## Adjustment of the strain normal to the plane of Ge5SnN8 (Pm) by variation of biaxial strain in the (100) plane

For Ge5SnN8 (Pm), the biaxial strain in the (100) plane was sought at which the strain normal to the plane equals −0.8 % to within 0.1 %, using UPET with PET-OMat-S. The runs are restricted to the settings -1, -0.5, +0.5 and +1 %.

The first setting tested was −1 %, giving 0.7 %. It is known that a crystal that is stretched in a plane usually gets thinner across it. Because the current value is too high, −0.5 % was chosen next, and it yielded 0.4 %. A linear estimate from the last two results places the target near +1.50 %. The closest available setting is +1 %, which gave −0.8 %. This is within the tolerance of the target, and the search was ended after three runs.